For a set of 13 films with (11-20) faces, a candidate with an electron affinity of 3.679 eV, within 0.100 eV, was sought. The calculations were performed with VASP 6.6.1 and PBEsol, one candidate at a time. For each candidate, the band gap obtained in earlier calculations is summarized in the table below.

| candidate | crystal structure | film | band gap (eV) |
|---|---|---|---|
| SrBiSbO6(11-20) | P312 | 10.9 Å | 1.1 |
| InBSbP(11-20) | P3m1 | 3.9 Å | 0.9 |
| HfSiC2(11-20) | P6_3mc | 6.7 Å | 1.0 |
| AlAgO2(11-20) | P6_3/mmc | 7.2 Å | 1.5 |
| Al2In3As2P3(11-20) | R3m | 6.1 Å | 0.5 |
| Cd2PI(11-20) | P3m1 | 4.3 Å | 2.3 |
| LaLuO3(11-20) | P3m1 | 5.6 Å | 2.5 |
| AlGa3InP5(11-20) | R3m | 7.8 Å | 1.2 |
| CaCd2As2(11-20) | P-3m1 | 4.4 Å | 1.1 |
| InGaZnO4(11-20) | R3m | 8.3 Å | 1.4 |
| GaInAsN(11-20) | – | 7 Å, As at the surface | 0.2 |
| BaCaF4(11-20) | R-3m | 8.3 Å | 5.6 |
| Hg2TeSe(11-20) | P3m1 | 8.9 Å | 0.8 |

For films with (11-20) faces, earlier results indicate that the electron affinity is mostly smaller when the band gap is larger. This relation was applied in selecting the candidates. The search was started with LaLuO3(11-20), giving 1.443 eV. A crystal with a smaller band gap was required, since the result was too low. For Al2In3As2P3(11-20), with 0.5 eV, the calculation yielded 4.791 eV. A straight line through the last two results put the target at a band gap of about 1.2 eV. Of the candidates left, AlGa3InP5(11-20) came nearest, at 1.2 eV, and gave 4.219 eV. Since the value exceeded the target, AlAgO2(11-20), with a larger band gap of 1.5 eV, was calculated next, yielding 3.744 eV. With this value, the crystal sought was found, and no further candidates were examined.